The band gap of Mg3Cd3SeS5 (P3m1) should come to 1.56 eV, within 0.01 eV. The question is which shear strain between [1-100] and [11-20] achieves this, and PBE calculations in VASP 6.6.1 settle it. Runs were possible at a fixed set of values, namely 0, +2.25, +4.5 and +6.75 %.

We start at 0 %. The result is 1.65 eV.
The first result, from an end of the range, was too high. All remaining settings lie on one side of it. The next choice is +4.5 %. That run returns 1.56 eV.
That is within the tolerance, so the search ends here.